Finding the share of Ca replaced by Mg that gives CaF2 (fluorite) the wanted mean nearest-neighbour distance

For CaF2 (fluorite), the task is to tune the share of Ca replaced by Mg until the mean nearest-neighbour distance is 2.3851 Å to within 0.0100 Å. The calculations were done with PBE in ABINIT. We can only run at 0, 25, 50, 75 and 100 %, which means the closest match among those is the best we can report.

Starting at 100 %, the result is 2.1668 Å. That first value was too low, and because it came from the setting at the edge of the range, there's just one direction left to try. 50 % came next and gave 2.2504 Å.

That was a step in the right direction but too small. At 25 %, further on, the result is 2.2827 Å. Right direction, not enough distance. Going further to 0 % gives 2.3865 Å. This one is inside the tolerance, which ends the search.